The formation energy of crystals of three elements and the search for a target value

The aim was to find, among 13 crystals of three elements, a crystal with a formation energy of -0.87 eV/atom within 0.09 eV/atom. Calculations used LDA in SIESTA, one candidate after another.

The candidates and their mean nearest-neighbour distance, taken from earlier calculations, are given below.

```
candidate,mean nearest-neighbour distance (Å)
VGe2Sb (P3m1),2.56
NbW3Se8 (P-6m2),2.55
Y2Ni3S2 (R-3m),2.34
CdSnAs2 (I-42d),2.61
AlIn3N4 (Cm),1.99
HfMo2N (Cmmm),2.11
ReSnSe4 (P-6m2),2.64
Ta5NbN3 (Cm),2.12
ScNbO4 (Pc),1.98
VCu4O4 (I-4),1.86
Nb2CuAg (P4mm),2.70
VSnO2 (R-3m),2.09
TaBiS4 (P2/m),2.48
```

Earlier results for crystals of three elements show that those with a larger mean nearest-neighbour distance mostly have a higher formation energy. We used this to guide the choice. We began with VSnO2, which gives -1.98 eV/atom. The value is too low. The next candidate, Y2Ni3S2, has a larger mean nearest-neighbour distance of 2.34 Å and gives -0.99 eV/atom. To raise the result, we chose TaBiS4, whose mean nearest-neighbour distance is larger (2.48 Å). This gives -0.89 eV/atom. This is the crystal that was sought.